**Finding the biaxial strain in the (0001) plane that gives MoSiSn (P3_212) the maximum zone-centre phonon frequency without LO shift we want**

Here is how I looked for the biaxial strain in the (0001) plane that brings the maximum zone-centre phonon frequency without LO shift of MoSiSn (P3_212) to 256 cm⁻¹, within 2 cm⁻¹. All runs used MACE-MPA-0 in MACE. Runs are possible at -3, -2, -1 and 0 % and at no setting in between.

The run at 0 % came first, with 248 cm⁻¹. After the first result came back too low at an end of the range, the search could only go one way. -1 % was next in line and returned 256 cm⁻¹. This lands close enough to the target of 256 cm⁻¹, and the search ended after two runs.